Target: a volume per atom of 11.3 Å³ within 0.8 Å³, among 15 crystals of space group R-3m. Each candidate is calculated in turn with PBE in VASP 6.6.1. Candidates and their known mean atomic mass:

| candidate | mean atomic mass (u) |
|---|---|
| Cr3As2 | 61.17 |
| LiCoO2 | 24.47 |
| Sn3As | 107.76 |
| KLiF2 | 21.01 |
| FePt4 | 167.23 |
| Ti2Tl | 100.04 |
| BiP2 | 90.31 |
| Nb2H3 | 37.77 |
| Y2As | 84.24 |
| Ta2SiO3 | 73.00 |
| AlAu | 111.98 |
| MoCl | 65.70 |
| Al3BN2 | 19.96 |
| Ho4S | 138.36 |
| Ba2Ho3Te | 149.51 |

For crystals of space group R-3m, earlier results link a higher mean atomic mass mostly to a larger volume per atom. The choice of candidates follows this.

1. First candidate: Y2As, 29.1 Å³.
2. The result is too high, which points to a lower mean atomic mass. The next candidate is therefore Al3BN2, with a mean atomic mass of 19.96 u, and it gives 9.3 Å³.
3. A straight line through the last two results gives a mean atomic mass of about 26.45 u. The nearest candidate left, LiCoO2 with 24.47 u, gives 8.2 Å³.
4. The result for LiCoO2 runs against the rule of thumb, showing that more than mean atomic mass matters. The search continues. Since the target is undershot, the next candidate is Nb2H3, whose mean atomic mass is higher at 37.77 u, and it returns 10.8 Å³.

Match found after four runs: this crystal meets 11.3 Å³ within tolerance.